The task is to bring the minimum direct gap of S (P3_221) to 2.242 eV, within 0.006 eV, by changing the biaxial strain in the (0001) plane. Each run is an r2SCAN+D3(BJ) calculation in GPAW. The available settings are -0.75, 0, +0.75 and +1.5 %. Runs at any other setting are not possible.

The first setting is 0 %. It gives 2.286 eV. Too high. With only one point, the direction is unclear. A run at +1.5 % gives 2.371 eV. A linear estimate puts the target at about −0.78 %. We choose the nearest setting, −0.75 %. The run gives 2.241 eV. That is within the tolerance, so the search stops here.